The question is which share of N replaced by C gives ZrHfN2 (C2/m) a lattice parameter a of 10.715 Å, within 0.004 Å. It was answered by calculations with PET-OMat-S in UPET. Calculations are available only at the following settings: 0, 6.25, 12.5 and 25 %.

The first run, at 12.5 %, gives 10.735 Å. That is too high, and one run alone does not show which way to move, so a second run was made at 6.25 %. It gives 10.715 Å. That is close enough to the target of 10.715 Å, and the search ends.